For InP (wurtzite), which thickness of a film with (10-10) faces gives an ionisation energy of 5.29 eV? Within 0.01 eV is close enough. Calculations with PBEsol in Quantum ESPRESSO will tell. Bear in mind that the runs are limited to 3.6, 7.2, 10.8 and 14.4 Å.

We start at 14.4 Å. The result is 5.13 eV. Starting at an extreme setting gave a value that was too low. Only one direction is now open. The next run uses 7.2 Å and returns 5.19 eV.

That step went the right way but not far enough. We go further, to 3.6 Å. This gives 5.29 eV. The result falls within the tolerance. No further runs are needed.